Which strain along [010] under uniaxial stress gives Mg4HfSiO8 (C2/m) a band gap of 3.359 eV? A result within 0.004 eV counts as a hit. Runs are made with revPBE in SIESTA 5.4.2. The structures used here come from an earlier relaxation with PBE. The calculations can be done only at -2, -1, 0, +1 and +2 %.

At 0 %, the first run gives 3.317 eV. Too low so far. A single run cannot show the direction. We therefore try -2 %, which gives 3.242 eV. The last two runs give a linear estimate of about +1.1 %. The nearest available setting is +1 %. There we get 3.345 eV. The step went in the right direction. It was not large enough. At +2 % we get 3.367 eV. No setting meets the tolerance. The neighbouring settings +1 % and +2 % bracket the target of 3.359 eV. The closest result comes from +2 % and is 3.367 eV. A straight line between the two results gives about +1.6 % for the target.